# Adjustment of the pressure to reach a chosen density for Zn5Se2S3 (R3m)

This workflow searches for the pressure that brings the density of Zn5Se2S3 (R3m) to 4.914 g/cm³ (tolerance 0.008 g/cm³). Each run is a PBEsol+D3(BJ) calculation in SIESTA. Calculations can be carried out only at 0, 1, 2 and 3 GPa, so any answer is restricted to these settings.

The first run, at 2 GPa, gives 4.974 g/cm³.

At this point the result is too high. It is known that pressure raises the density, so the search moves to 0 GPa, obtaining 4.862 g/cm³.

Drawing a straight line through the two most recent points suggests about 0.9 GPa. The closest setting that can be used is 1 GPa, yielding 4.916 g/cm³.

This meets the target of 4.914 g/cm³ within the tolerance, which concludes the search.